**Finding the biaxial strain in the (111) plane at which Nb3Sn (Cu3Au type) reaches a target density**

At which biaxial strain in the (111) plane does the density of Nb3Sn (Cu3Au type) reach 8.938 g/cm³, within 0.008 g/cm³? Calculations with r2SCAN in VASP are used to find it. Calculations are limited to -1.5, -1, -0.5 and 0 %.

The search begins at 0 %, which gives 8.834 g/cm³. Because stretching a crystal usually lowers its density, a value that is too low calls for a move toward -1 %. That run gives 8.937 g/cm³. That meets the target of 8.938 g/cm³. Search complete.